I want to find the pressure at which NaCl (rock salt) has a melting point of 1423 K, to within 30 K. The runs use r2SCAN in VASP 6.6.1. Melting was simulated with a machine-learned potential, and the result corrected to r2SCAN. The calculations can be set up at 0, 1, 2, 3 and 4 GPa, and at no other settings.

The first run, at 4 GPa, gives 1596 K. The value from the first run, taken at an end of the range, was too high. The settings left to try all lie on the same side of it. Of these, 2 GPa is next, with a result of 1405 K. The target is reached at 2 GPa, where the value is 1405 K. In total, two runs were made. Interpolated between the runs, 1423 K exactly corresponds to roughly 2.19 GPa.